### Target transverse strain for Hf3SnO8 (Amm2): a search over strain along [001] under uniaxial stress

The question addressed is which strain along [001] under uniaxial stress gives Hf3SnO8 (Amm2) a transverse strain of -0.09 % to within 0.02 %. The answer comes from a series of PBE calculations in VASP. Runs are possible only at the following settings: -1.5, -0.75, +0.75 and +1.5 %.

The initial run is made at -0.75 % and returns 0.08 %.

It is known that a crystal that is stretched in one direction usually shrinks across it. With the value so far too high, the workflow continues on the side this indicates and calculates +1.5 %, which yields -0.16 %.

Following a straight line through the previous two runs, the target should lie near +0.84 %. The nearest setting that can be used is +0.75 %, and it yields -0.08 %.

This meets the target within the allowed tolerance, and the search ends with three runs in total.